Electron affinity of KCl (CsCl type) as a function of thickness of a film with (110) faces

At which thickness of a film with (110) faces does the electron affinity of KCl (CsCl type) come to 1.350 eV, within 0.004 eV? Runs with PBE in GPAW were made to find out. Only the settings 8.1, 10.8, 13.6 and 16.3 Å were available for the runs.

The run at 16.3 Å came first and gave 1.307 eV. After the first run at an extreme setting gave a value that was too low, the search was limited to settings on one side. The result for 13.6 Å was 1.325 eV. This moved toward the target without reaching it, so the search went further, to 10.8 Å, which gave 1.349 eV. This was close enough to 1.350 eV, and the search was closed after three runs.